The aim is to find the pressure at which the density of KYMgN2 (P-4m2) reaches 2.990 g/cm³ within 0.010 g/cm³. Each run uses TPSS in VASP. Only the settings 0, 1, 2, 3 and 4 GPa are available for calculation.

A first calculation at 0 GPa gives 2.718 g/cm³.
The search has so far given a value that is too low. We used the fact that pressure raises the density to choose the next setting. That setting is 1 GPa. The result is 2.794 g/cm³.
From a straight line through the last two results, the target lies at about 3.6 GPa. The next run is at 4 GPa and gives 2.986 g/cm³.
The target is met within the tolerance. The search ends with this run.

The following table gives every run described above, in the order of execution.

| pressure (GPa) | density (g/cm³) |
|---|---|
| 0 | 2.718 |
| 1 | 2.794 |
| 4 | 2.986 |